Searching crystals of space group Cmmm that contain platinum for a desired formation energy

Our target is a formation energy of −0.1698 eV/atom, within 0.0300 eV/atom, among 10 crystals of space group Cmmm that contain platinum. Candidates are calculated one at a time with PBEsol in Quantum ESPRESSO.

We start from the volume per atom values of the candidates, which earlier calculations have already provided.

```
candidate    volume per atom (Å³)
Al4NiPt2Ir                   13.4
Ni3Pt                        11.7
FeNiPt2                      13.1
Fe2PdPt                      13.3
Al6NiPt2Ru3                  13.3
CaAgPt4                      18.8
Cu5Pt                        12.0
Al4NiCuPt2                   13.3
Al6Ni2CuPt3                  13.3
La4PtO8                      14.1
```

Earlier results for crystals of space group Cmmm that contain platinum show that those with a larger volume per atom mostly have a lower formation energy, and we use this to guide the choice among them. For CaAgPt4, the first candidate, we obtain −0.3865 eV/atom. To bring the result up, we pick a crystal with a smaller volume per atom, namely La4PtO8 (14.1 Å³), and obtain −2.7569 eV/atom. La4PtO8 does not follow the rule of thumb: its result lies further from the target, so the volume per atom is not the whole story. The search continues. Being below the target, this calls for a candidate with a smaller volume per atom. Ni3Pt, at 11.7 Å³, gives −0.0332 eV/atom. From a linear estimate based on the last two results, the target corresponds to a volume per atom near 11.8 Å³. The closest remaining candidate is Cu5Pt (12.0 Å³), which yields −0.0867 eV/atom. This is too high, so we turn to a crystal with a larger volume per atom: FeNiPt2, whose volume per atom is 13.1 Å³. It gives −0.1719 eV/atom. This is within the tolerance of the target value, so this crystal is the one we were looking for, found after five runs.